Which of these 15 crystals that contain gallium has a band gap of 1.513 eV, within 0.100 eV? I calculated the band gap with rSCAN in VASP 6.6.1, one candidate at a time. Structure relaxation was done earlier with PBEsol, and I kept those structures here. I had the mean atomic mass for every candidate beforehand. Here it is:

| candidate | mean atomic mass (u) |
|---|---|
| Al4GaAs4P (R3m) | 51 |
| AlGa7Bi8 (P-4m2) | 137 |
| Ga5InSb3As3 (Cm) | 88 |
| NbGaNi2 (P4/mmm) | 70 |
| AlGaSbAs (R3m) | 73 |
| GaAlAs2 (Pmn2_1) | 62 |
| GaAlAs2 (Cm) | 62 |
| GaBTeO2 (Cc) | 48 |
| AlGaIn2Sb4 (P-42m) | 102 |
| Al2GaAsP2 (P3m1) | 43 |
| Al2GaIn9N12 (P31m) | 55 |
| GaAlN2 (P4/mmm) | 31 |
| NbGaF8 (Cmmm) | 31 |
| AlGa7P8 (P-4m2) | 48 |
| Ga2O3 (R-3c) | 37 |

For crystals that contain gallium, earlier results point to a pattern: a higher mean atomic mass usually comes with a smaller band gap. That is what I went by here.

I started with NbGaNi2, which gives 0.000 eV. To bring the value up I chose GaAlN2, with a lower mean atomic mass (31 u). It gives 1.685 eV. Drawing a straight line through the last two results points to a mean atomic mass near 35 u. I ran Ga2O3, with 37 u, and got 3.416 eV. For Ga2O3 the value went the wrong way despite its mean atomic mass. The rule of thumb does not hold every time, and I carried on. Since the result is above the target, I picked GaAlAs2 (Pmn2_1), with a higher mean atomic mass of 62 u. Its result is 1.416 eV. That is close enough to 1.513 eV, so the search ends with this crystal.